For WS2 (P6_3/mmc), which biaxial strain in the (0001) plane gives a mean nearest-neighbour distance of 2.412 Å, within 0.001 Å? We answer this with calculations in VASP, using rev-vdW-DF2. A run may be requested at -0.75, 0, +0.75 and +1.5 %, but not at any other setting.

At 0 %, the starting point, the result is 2.416 Å.

As things stand the result is too high. We know that stretching a crystal usually moves its atoms apart, and this points towards -0.75 %. That setting gives 2.412 Å.

The result falls within the tolerance, so no further runs are needed. In all, two runs were made.